This part of the report searches for the biaxial strain in the (0001) plane that gives VC (WC type) a volume per atom of 8.91 Å³, within 0.03 Å³, based on calculations with PBEsol in VASP 6.6.1. Only the settings -2, -1, 0, +1 and +2 % were available for the runs.

A first run was made at -2 % and gave 8.77 Å³. Physics gives a clear hint here: stretching a crystal usually gives it more volume. With the value too low, the next setting to try was 0 %, and it produced 9.05 Å³. The last two runs give a straight line that meets the target at roughly -1.0 %, and the run at the closest available setting, -1 %, gives 8.91 Å³. That is within the tolerance, so this run concluded the search.